For GeSnO2 (P4/nmm), the strain normal to the plane should be 0.9 %, within 0.2 %. Which biaxial strain in the (001) plane gives this? rev-vdW-DF2 calculations in VASP 6.6.1 are used to find out. The available settings are -3, -1.5, +1.5 and +3 %, and no others.

We begin at -3 % and get 1.9 %. The value so far is too high. We know that a crystal that is stretched in a plane usually gets thinner across it. So the next setting is +1.5 %. It gives -0.9 %.

A straight line through the last two runs reaches the target at about -1.4 %. The nearest available setting is -1.5 %. It gives 0.9 %. The value lies within the tolerance, so we stop.